# Finding the pressure at which Cs2Se (Pnma) reaches a target shortest interatomic distance

At which pressure does the shortest interatomic distance of Cs2Se (Pnma) reach 3.457 Å, within 0.020 Å? Calculations with PBEsol in the unnamed plane-wave code answer this. Runs can only be done at 0, 1.8, 9, 18 and 30 GPa. Nothing in between is available.

The search begins at 18 GPa, with a result of 3.046 Å. We know that pressure usually brings the atoms closer together. With the value so far too low, the next setting to try is 9 GPa. It gives 3.169 Å. The value moved toward the target without reaching it. Going further, to 1.8 GPa, gives 3.389 Å. A straight line through the last two runs reaches the target at about −0.4 GPa. The nearest available setting is 0 GPa, which gives 3.467 Å. The target of 3.457 Å is met within the tolerance, and the search finishes after four runs.

The table lists all runs described above, in the order in which they were made.

| pressure (GPa) | shortest distance (Å) |
|---|---|
| 18 | 3.046 |
| 9 | 3.169 |
| 1.8 | 3.389 |
| 0 | 3.467 |